The task is to find the shear strain between [100] and [001] that gives W3Si5Ge (Imm2) a mean nearest-neighbour distance of 2.5995 Å. The result may differ from the target by 0.0006 Å. Each run uses MACE-MPA-0 in MACE. We can run calculations at the following settings only: 0, +0.75, +1.5 and +2.25 %.

We begin with a run at 0 %. This gives 2.6073 Å.

With the starting setting at the edge of what is available and its result above the target, the search can only proceed in one direction. It moves to +1.5 %, where the calculation returns 2.5999 Å.

This is within the tolerance of the target. The search stops here.